**Finding the biaxial strain in the (010) plane at which Li2Cu2NCl (Immm) reaches a set volume per atom**

For Li2Cu2NCl (Immm) I look for the biaxial strain in the (010) plane that brings the volume per atom to 16.32 Å³, give or take 0.02 Å³, using r2SCAN in the unnamed code. I can only run the calculations at 0, +0.5, +1 and +1.5 %.

The first setting I try is 0 %. Result: 16.10 Å³. The last result is too low, and stretching a crystal usually gives it more volume. I therefore chose +0.5 % as the next setting. Result: 16.21 Å³. From a straight line through the last two runs the target should lie at about +1.00 %. At +1 %, the closest I can use, I get 16.32 Å³. That is within the tolerance, so I stop here after three runs.